Which share of Se replaced by S brings the volume per atom of HfPt2TeSe5 (Cm) to 23.7 Å³? We accept anything within 0.1 Å³. To find out, we run optB88-vdW in CP2K 2026.2. Nothing between the listed points is computed. The available settings are 0, 40, 60, 80 and 100 %.

First try: 80 %. That gives 22.6 Å³. We are below the target. To learn which way to move, we run at 100 %. The result is 22.2 Å³. From a straight line through the last two runs, the target sits at roughly 25 %. Running at 40 %, the closest option, gives 23.7 Å³. This is close enough to 23.7 Å³. We are done, after three runs.